The biaxial strain in the (010) plane that gives Li3PO4 (Pnma) a chosen maximum zone-centre phonon frequency without LO shift

The task is to find the biaxial strain in the (010) plane that brings the maximum zone-centre phonon frequency without LO shift of Li3PO4 (Pnma) to 1145 cm⁻¹, within 1 cm⁻¹. Each run uses r2SCAN in the unnamed plane-wave code. Runs are possible at 0, +1, +2 and +3 % only.

Starting at +3 %, the calculation gives 1136 cm⁻¹. The opening run takes the outermost setting and falls short of the target. No setting lies further out, so the next candidate is +2 %. It gives 1141 cm⁻¹. A straight line through the two latest results meets the target near +1.2 %. The closest available setting is +1 %, which gives 1146 cm⁻¹. With this result inside the tolerance, the search concludes after three runs.